Among 11 crystals that contain indium, we look for one with a minimum direct gap of 1.090 eV, to within 0.060 eV. Each candidate is calculated in turn with revTPSS, using VASP 6.6.1. Before these calculations, the structures had been relaxed with a different method, PBEsol.

The mean atomic mass is already known for each candidate, as listed below.

```
candidate          mean atomic mass (u)
InAgO2 (R-3m)                        64
AlIn3O6 (R3)                         47
AlGaIn2N4 (Pm)                       48
YSc2In2N5 (I4mm)                     48
Ga2InAs3 (Cmc2_1)                    80
GaInS3 (C2/m)                        56
LaInO3 (P3m1)                        60
YScInN3 (I4mm)                       48
LaInTeS (R3m)                       103
ScAl2InN4 (I-4)                      34
AlIn2Sb3 (Cc)                       104
```

Earlier results for crystals that contain indium show that those with a higher mean atomic mass mostly have a smaller minimum direct gap, and this guides the choice.

1. The search begins with Ga2InAs3, whose minimum direct gap turns out to be 0.387 eV.
2. We are below the target, so we move to a lower mean atomic mass and take LaInO3 (60 u). The result is 1.707 eV.
3. If we draw a straight line through the last two results, the target falls at a mean atomic mass of roughly 69 u. The closest candidate left is InAgO2, at 64 u, which yields 1.086 eV.

With this crystal the target of 1.090 eV is met, and the search ends after three runs.